For Al2SeS (single layer), which biaxial strain in its plane brings the maximum zone-centre phonon frequency without LO shift to 440.0 cm⁻¹, give or take 0.9 cm⁻¹? We find out by running PET-OMat-S in UPET. Only the settings 0, +1, +2 and +3 % can actually be computed here.

Starting at 0 %, we obtain 458.0 cm⁻¹.

We started at the edge of the range and landed too high. From here the search can only go one way, so we try +1 %. This gives 450.9 cm⁻¹.

The last two runs, joined by a straight line, point to roughly +2.5 %. We take +3 %, the nearest option, which gives 440.2 cm⁻¹.

That is within the tolerance, so the search ends here after three runs.